The question is at which thickness of a film with (100) faces the density of states near the Fermi level of BaSi (Cmcm) comes to 0.735 states/eV per atom to within 0.030 states/eV per atom. It is answered by calculations with r2SCAN+SOC in the unnamed plane-wave code. The crystal structures had been relaxed beforehand with r2SCAN. Only the settings 4.9, 7.4, 9.9 and 12.3 Å are available for the calculations.

First setting: 12.3 Å. Result: 0.559 states/eV per atom.

Since the result at the extreme setting was already too low, the search continues on the one remaining side with 7.4 Å, which gives 0.752 states/eV per atom.

At 7.4 Å, with 0.752 states/eV per atom, the target is met. The search took two runs.